Target: a density of 3.49 g/cm³ within 0.01 g/cm³ for TiSi3C4 (P3m1). Variable: strain along [11-20] under uniaxial stress. Calculations: LDA, VASP 6.6.1. Given: calculations can be carried out at -4.5, -3, -1.5 and 0 % and at no intermediate or further setting.

At -3 %, the first run gives 3.53 g/cm³. The value is too high. Given that stretching a crystal usually lowers its density, the appropriate next setting is -1.5 %. The run with -1.5 % gives 3.49 g/cm³. The target is 3.49 g/cm³, and this result is within the tolerance. Total: two runs.